At which biaxial strain in the (001) plane does the mean nearest-neighbour distance of TiSiGe (Fdd2) come to 2.5730 Å, within 0.0040 Å? We answer this with PET-OMat-S calculations in UPET 0.3.1. Only the following settings can be computed: -1.6, -0.8, 0, +0.8 and +1.6 %.

The search begins at 0 %. This gives 2.5945 Å. The value so far is too high. We know that stretching a crystal usually moves its atoms apart. The next setting is therefore -1.6 %. It gives 2.5555 Å. Draw a straight line through the last two points. It meets the target near -0.88 %. At -0.8 %, the closest setting, we get 2.5750 Å. This is within the tolerance. The search ends.